### Biaxial strain in the (001) plane and the density of Ti2MnFe (P4/mmm)

This section asks one question. What biaxial strain in the (001) plane gives Ti2MnFe (P4/mmm) a density of 6.373 g/cm³, within 0.010 g/cm³? Runs with PBE in the unnamed code settle it. The available settings are 0, +0.75, +1.5 and +2.25 %. No others can be used.

The search begins at 0 %, with a result of 6.550 g/cm³. A value that is too high calls for a change of setting. Since stretching a crystal usually lowers its density, the change went toward +0.75 %. This gave 6.480 g/cm³.

The step helped but was too small. Going on to +2.25 % gives 6.342 g/cm³. The target lies between the results at +0.75 % and +2.25 %. The next run is at +1.5 %, between the two. It gives 6.411 g/cm³. No setting meets the target of 6.373 g/cm³. It falls between the results for +1.5 % and +2.25 %, which are neighbours. Both miss the tolerance. +2.25 % comes closest, at 6.342 g/cm³. Linear interpolation places the target near +1.91 %.